### Pressure required for a given mean nearest-neighbour distance of HgTe (zinc blende)

Calculations with PBEsol in VASP 6.6.1 determine which pressure brings the mean nearest-neighbour distance of HgTe (zinc blende) to 2.72 Å, within 0.01 Å. The settings at which a run can be performed are 0, 2, 4, 6 and 8 GPa, and no intermediate values are available.

The first run, at 8 GPa, gives 2.70 Å.

6 GPa is chosen next because the value so far is too low and pressure usually brings the atoms closer together. It gives 2.72 Å.

The result matches 2.72 Å within the tolerance. The search ends here.